Let's find which pressure brings the lattice parameter a of AlInAs2 (P-4m2) to 4.1213 Å, within 0.0020 Å. The calculations use PBEsol+D3 in GPAW 26.7.0. Runs exist for 0, 0.5, 1 and 2 GPa. Those are the only settings we can pick from.

The first run, at 0 GPa, gives 4.1312 Å. The current value is too high. It is known that pressure usually shortens the lattice parameters. Following that, the next setting is 1 GPa, with a result of 4.1122 Å. If we draw a straight line through the last two runs, it reaches the target at about 0.52 GPa. The nearest setting we can use is 0.5 GPa, and that gives 4.1215 Å. This result is within the tolerance, which ends the search.